This search looks among 10 crystals of space group R-3m for an effective hole mass of 0.82 mₑ within 0.08 mₑ. Candidates are taken one by one, and each is calculated with rev-vdW-DF2 in Quantum ESPRESSO 7.5.

For each candidate, the minimum direct gap is available from earlier calculations:

```
candidate	minimum direct gap (eV)
HfCdCl6	3.7
MgCl2	5.3
Pb3P2O8	3.5
ZrNCl	2.1
AlSiTe	1.2
SnPbI4	1.9
SnPbCl4	2.7
La2Te2S	1.1
MgPbI4	1.9
AlSiSe	1.4
```

Among crystals of space group R-3m, a larger minimum direct gap has mostly gone with a larger effective hole mass in earlier results. This guides which candidate to try next.

1. We start with AlSiSe, which gives 0.33 mₑ.
2. The result lies below the target, so we pick SnPbI4, whose minimum direct gap of 1.9 eV is larger. Its result is 0.86 mₑ.

The result is within the tolerance, so this is the crystal we were looking for.